### Identification of a crystal with a specified density among crystals that contain carbon

For 13 crystals that contain carbon, the task is to find one whose density equals 7.15 g/cm³ within 0.30 g/cm³, by calculating the density of single candidates in UPET 0.3.1 with PET-OMat-S. For guidance, the mean atomic mass of every candidate, known in advance, is tabulated below.

| candidate | structure | mean atomic mass (u) |
|---|---|---|
| Zr4CN3 | R-3m | 52 |
| Er2H2C | I-4m2 | 70 |
| Si5C | P31m | 25 |
| Si8GeSnC6 | Pm | 31 |
| Ti2Mo2CN3 | P3m1 | 43 |
| KAlC2O6 | R-3 | 19 |
| TaCrAlC | P6_3mc | 68 |
| Nb4C4N | Cm | 48 |
| Si3Ge2C | Cm | 40 |
| TbNi2B2C | I4/mmm | 52 |
| TaMnC2 | Amm2 | 65 |
| Na5LiC6 | Imm2 | 16 |
| Nb2WCN2 | Amm2 | 68 |

Among crystals that contain carbon, a higher mean atomic mass has mostly been found together with a higher density in earlier results, and the search is guided accordingly. Si8GeSnC6 was calculated first and yielded 3.91 g/cm³. Being below the target, the result points to a higher mean atomic mass. For Zr4CN3 (mean atomic mass 52 u), the calculation gave 7.02 g/cm³. This crystal reproduces 7.15 g/cm³ within the tolerance and is therefore the one that was looked for.